This problem asks for the pressure that brings the maximum zone-centre phonon frequency without LO shift of AlP (zinc blende) to 444 cm⁻¹, within 2 cm⁻¹. Each run is a PBEsol calculation in Quantum ESPRESSO 7.5. Only the settings 0, 1.5, 3 and 6 GPa are available for the runs.

The search begins at 0 GPa, where the result is 435 cm⁻¹.

The first run, at the extreme setting, gave a value that was too low, which leaves only one direction open. The run at 1.5 GPa comes next and yields 444 cm⁻¹. This result is acceptable within the tolerance, which ends the search.